Among 8 single layers that contain phosphorus, the aim is to find a crystal with an ionisation energy of 5.256 eV, within 0.030 eV. The calculations use r2SCAN+rVV10 in VASP and treat one candidate at a time.

Earlier calculations give the following band gap for each of the candidates.

| candidate | band gap (eV) |
|---|---|
| CrPS4 | 1.43 |
| MgSnP2S6 | 2.13 |
| MnPS3 | 0.87 |
| BP | 1.09 |
| PbPTe3 | 1.34 |
| SnPS3 | 1.91 |
| SnPHO3 | 4.44 |
| VCrP2Se8 | 0.27 |

The search is guided by earlier results for single layers that contain phosphorus, in which those with a larger band gap mostly also have a higher ionisation energy.

The search starts with SnPHO3, which gives an ionisation energy of 6.381 eV. The result lies above the target. The next candidate therefore has a smaller band gap: BP, at 1.09 eV, which gives 5.257 eV. The search ends here, as this crystal is the one that was looked for.